At what shear strain between [010] and [100] does Si3GeO8 (Immm) reach a minimum optical phonon frequency of 178.4 cm⁻¹, to within 1.0 cm⁻¹? To find out, we run rigid-ion Morse calculations in LAMMPS at several settings. You can choose from 0, +2.25, +4.5 and +6.75 %. Other settings cannot be run.

Our first setting is +2.25 %, which gives 181.4 cm⁻¹. We are above the target, but one run does not give us a slope. At +6.75 %, the next run gives 159.6 cm⁻¹. With the target bracketed by +2.25 % and +6.75 %, we pick +4.5 % from the range between them and obtain 178.6 cm⁻¹. Since the value is within the tolerance, the workflow stops at this point. For exactly 178.4 cm⁻¹, interpolation between the runs gives a setting of roughly +4.52 %.